# Finding the strain along [100] under uniaxial stress that gives SiGeO4 (Cmmm) a chosen transverse strain

At which strain along [100] under uniaxial stress does the transverse strain of SiGeO4 (Cmmm) come to −0.148 %, within 0.030 %? We determine this with PBEsol in the unnamed code. Calculations are possible at -2.4, -1.2, +1.2 and +2.4 % and at no intermediate or further settings.

We start at −1.2 % and obtain 0.163 %. So far the result is too high, and a crystal that is stretched in one direction usually shrinks across it. The search therefore continues with +2.4 % and obtains −0.270 %. From a linear estimate through the last two runs, the target lies at about +1.4 %. The closest setting we can use is +1.2 %, which gives −0.144 %. The result meets the target within the tolerance, and the search stops after three runs.